For AsF5 (I4/m), the change in volume per atom is to be brought to −3.677 %, within 0.300 %, by choosing the pressure. Calculations with PBE+D3(BJ) in VASP at different settings settle the question. Here the available settings are 0.5, 1, 1.5 and 2 GPa, and results exist for no others.

The first run, at 2 GPa, gives −10.707 %. We started at one end of the available settings, and the value there is too low. Only the settings on the opposite side can help, so the next run uses 1.5 GPa and yields −8.886 %.

A straight line through the last two runs reaches the target at about 0.07 GPa. The nearest available setting is 0.5 GPa, which gives −3.827 %. The result agrees with −3.677 % to within the tolerance, and no further runs are needed.

The following table gathers the runs from the steps above, kept in the sequence in which they were made.

| pressure (GPa) | change in volume (%) |
|---|---|
| 2 | −10.707 |
| 1.5 | −8.886 |
| 0.5 | −3.827 |